### Finding the pressure at which ZrC (rock salt) reaches a target density

Target: a density of 7.27 g/cm³ for ZrC (rock salt), within 0.03 g/cm³. Setting to vary: pressure. Each value is calculated with PBEsol in Quantum ESPRESSO. The setting is limited to a fixed set. It can take 0, 5, 10, 15 and 20 GPa, and nothing in between.

First run: 10 GPa. Result: 7.01 g/cm³. So far the value is too low. Physics helps here: pressure raises the density. The next run therefore uses 15 GPa and gives 7.14 g/cm³. From the last two runs, a linear estimate gives about 20.0 GPa. The closest setting we can use is 20 GPa. This gives 7.25 g/cm³. This is within the tolerance. The search ends after three runs.